The aim is to find the pressure at which SrCaTi2O6 (P4/mmm) attains a density of 4.59 g/cm³ (tolerance 0.01 g/cm³). Calculations with r2SCAN in VASP are used to answer this. Calculations are available only at the following settings: 0, 1.5, 3 and 6 GPa.

The first run, at 1.5 GPa, gives 4.55 g/cm³. At this stage the result is too low. It is known that pressure raises the density. The search therefore moves to 3 GPa, where the value is 4.59 g/cm³. This lies within the tolerance, and the search ends here.